### Searching crystals with the cubic perovskite structure for a target band gap

Among 8 crystals with the cubic perovskite structure, the search looks for a band gap of 1.64 eV, within 0.08 eV. Each candidate receives its own calculation with AM05 in SIESTA.

The table below lists the formation energy for each candidate, taken from earlier calculations.

| candidate | formation energy (eV/atom) |
|---|---|
| TiSnO3 | −2.276 |
| SnPbO3 | −1.276 |
| LaAlO3 | −3.347 |
| PbZrO3 | −2.481 |
| BaNbO3 | −2.969 |
| CaTiO3 | −3.301 |
| PbTiO3 | −2.365 |
| CsSnI3 | −1.256 |

Earlier results for crystals with the cubic perovskite structure show that those with a higher formation energy mostly have a smaller band gap. This guides the choice of candidates.

1. LaAlO3 comes first and gives 3.42 eV.
2. Too high. A candidate with a higher formation energy follows, namely TiSnO3 at −2.276 eV/atom, and yields 1.02 eV.
3. A linear estimate from the last two results places the target near a formation energy of −2.553 eV/atom. The closest candidate left is PbZrO3, at −2.481 eV/atom, which yields 2.30 eV.
4. A straight line through the last two results puts the target at a formation energy of about −2.375 eV/atom. Among the remaining candidates, PbTiO3 comes nearest (−2.365 eV/atom) and gives 1.59 eV.

This crystal meets the target of 1.64 eV, so no further candidate follows.